The biaxial strain in the (0001) plane at which Ti3Co3Si2Ge (P-6) attains a given density

Calculations with CHGNet 0.3.0 in the chgnet package serve to find the biaxial strain in the (0001) plane at which the density of Ti3Co3Si2Ge (P-6) equals 6.25 g/cm³ within 0.01 g/cm³. Calculations are available only at -2, -1, 0, +1 and +2 %.

Starting at 0 %, the result is 6.21 g/cm³.
Since stretching a crystal usually lowers its density and the present value is too low, -2 % is the natural next setting. It yields 6.29 g/cm³.
By a linear estimate from the last two runs, the target lies at about -1.0 %. The nearest setting, -1 %, yields 6.25 g/cm³.
This lies within the tolerance, and the search ends after three runs.